To find an electron affinity of 4.32 eV, within 0.03 eV, among 11 films that contain indium, I ran PBE calculations in GPAW for one candidate after another. From earlier calculations, the band gap is already available for all candidates:

| candidate | crystal structure | film | band gap (eV) |
|---|---|---|---|
| InAuTeSe(11-20) | R3m | 9.1 Å | 0.7 |
| Al3Ga2InSb6(100) | C2 | 20.0 Å | 0.6 |
| InTlP2(11-20) | R3m | 10.7 Å | 0.5 |
| GaInBiAs(11-20) | R3m | 4.5 Å | 1.0 |
| AlGaInAs3(100) | Imm2 | 4.2 Å | 1.4 |
| In3Sb2As(010) | Imm2 | 13.8 Å | 0.2 |
| Al2InAs2P(100) | Imm2 | 8.2 Å | 1.2 |
| AlInSbP(11-20) | P3m1 | 6.4 Å | 0.3 |
| InAlN2(110) | I-42d | 6.7 Å | 0.9 |
| InN(10-10) | wurtzite | 15.5 Å | 0.2 |
| In2SbAs(100) | Pmn2_1 | 4.5 Å | 1.2 |

For films that contain indium, previous results indicate that the band gap and the electron affinity tend to move in opposite directions: where the band gap is larger, the electron affinity is mostly smaller. This informs the order of candidates.

The calculation for Al2InAs2P(100), the first candidate, gives 4.07 eV. Too low, so InAlN2(110) was next, as its band gap of 0.9 eV is smaller. The result was 4.30 eV. This crystal is therefore the one that was sought.